Problem: which of 11 crystals of three elements has a mean nearest-neighbour distance of 2.06 Å, to within 0.04 Å? We calculate the mean nearest-neighbour distance with MS2 in VASP, one candidate at a time. Below is the mean atomic mass of each candidate, known before the search starts.

```
candidate         structure  mean atomic mass (u)
Al2AsP                  R3m                 39.96
Li2MgHg             Heusler                 59.69
Ta6SnSb                Pm-3                165.77
LiGa2Ru             Heusler                 61.86
CsCdBr3    cubic perovskite                 97.01
LaScO3                P-6m2                 46.37
LiIn2Ir             Heusler                107.20
MgVN2              P6_3/mmc                 25.82
MgSiO3                  R-3                 20.08
SnPbTe2                R-3m                145.28
GeSn2Te3              P-3m1                115.47
```

Earlier results for crystals of three elements show that those with a higher mean atomic mass mostly have a larger mean nearest-neighbour distance. We use this to decide which candidate to try next.

The first candidate is LiIn2Ir, and its mean nearest-neighbour distance comes out as 2.79 Å.

That is too high, so the next candidate has a lower mean atomic mass: MgVN2, with 25.82 u. It gives 2.07 Å.

The calculation for MgVN2 gives 2.07 Å, which meets the target of 2.06 Å, after two runs.